**Search of films with (11-20) faces that contain tin for a given ionisation energy**

Which of 9 films with (11-20) faces that contain tin has an ionisation energy of 5.577 eV, within 0.030 eV? Candidates are calculated one by one with LDA in GPAW. Earlier calculations supply band gap for all candidates, listed below.

| candidate | crystal structure | film | band gap (eV) |
|---|---|---|---|
| Si2Ge3Sn(11-20) | P3m1 | 4.0 Å, H-capped | 2.045 |
| SiGe2Sn(11-20) | P3m1 | 4.1 Å, H-capped | 2.480 |
| Si2GeSnC2(11-20) | P3m1 | 3.5 Å | 0.586 |
| MgSnSeS(11-20) | R3m | 3.9 Å | 2.197 |
| GeSn(11-20) | R-3m | 4.3 Å, H-capped | 1.436 |
| SiGeSn2(11-20) | R3m | 6.3 Å, H-capped | 1.026 |
| SnPbTe2(11-20) | R-3m | 4.5 Å | 0.731 |
| Si3GeSnC3(11-20) | P3m1 | 6.7 Å | 0.370 |
| MgSnO3(11-20) | R-3 | 10.5 Å | 1.405 |

Earlier results for films with (11-20) faces that contain tin show that a larger band gap mostly comes with a higher ionisation energy. This guides the choice of candidate.

First candidate: SiGeSn2(11-20). Ionisation energy: 4.849 eV. Result too low. Next candidate Si2Ge3Sn(11-20), band gap 2.045 eV, larger than before. Result 4.973 eV. This lies below the target. A crystal with a larger band gap is tried next: SiGe2Sn(11-20), at 2.480 eV. The result is 5.579 eV. This crystal meets the target within tolerance. The search stops here.